Question: at what share of Tl replaced by Ag does the lattice parameter a of Tl (bcc) reach 3.7516 Å, within 0.0300 Å? I answered this with PBE+D3(BJ) calculations in CP2K. There are no runs outside 0, 25, 50, 75 and 100 %, so intermediate settings cannot be checked.

The initial calculation at 50 % gives 3.5488 Å.
Below the target, and one run cannot tell which way to move. At 100 %: 3.2386 Å.
Fitting a line through the last two results puts the target near 17 %. I ran the nearest setting, 25 %: 3.7481 Å.
This meets the target within the tolerance. Total: three runs.

For reference, here are the runs in the sequence they were done.

```
share replaced (%)   a (Å)
50                  3.5488
100                 3.2386
25                  3.7481
```